Which of 11 point defects in crystals that contain oxygen has a substitution energy of -2.917 eV, to within 0.200 eV? To answer this, the substitution energy is calculated candidate by candidate with PBEsol, using VASP.

Earlier calculations provide the change in volume per atom for every candidate, and these values are collected in the table below.

| candidate | crystal structure | defect | change in volume (%) |
|---|---|---|---|
| SrHfO3 | I4/mcm | P-doped, cell of 30 atoms | 4.19 |
| VPbO3 | P4mm | N-doped, cell of 30 atoms | -1.51 |
| PtRuO4 | Cmmm | N-doped, cell of 24 atoms | 0.06 |
| Cu2O | P4_2/nnm | F-doped, +0.8% biaxial strain in the (001) plane, cell of 24 atoms | 2.68 |
| IrRuO4 | Cmmm | Cl-doped, −1.5% biaxial strain in the (100) plane, cell of 24 atoms | 3.74 |
| TaPO5 | C2/c | As-doped, cell of 28 atoms | 1.76 |
| Ag2O | Cmme | Mg-doped, +1.6% biaxial strain in the (110) plane, cell of 24 atoms | -3.72 |
| Mg3Zn2O5 | C2/m | Al-doped, cell of 30 atoms | 0.96 |
| KNbO3 | R3m | Na-doped, cell of 35 atoms | -0.56 |
| HfO2 | P4_2/nmc | F-doped, cell of 24 atoms | 0.33 |
| BaZrO3 | cubic perovskite | Sr-doped, cell of 40 atoms | -0.50 |

For point defects in crystals that contain oxygen, earlier results indicate that a larger change in volume per atom mostly comes with a higher substitution energy, so the next candidate is picked accordingly.

1. The search starts with N-doped VPbO3, whose substitution energy is calculated to be 2.481 eV.
2. Since the result lies above the target, we turn to a crystal with a smaller change in volume per atom, namely Mg-doped Ag2O at -3.72 %. It gives -2.849 eV.

The search thus ends with Mg-doped Ag2O, whose value of -2.849 eV meets the target within the tolerance. It took two runs.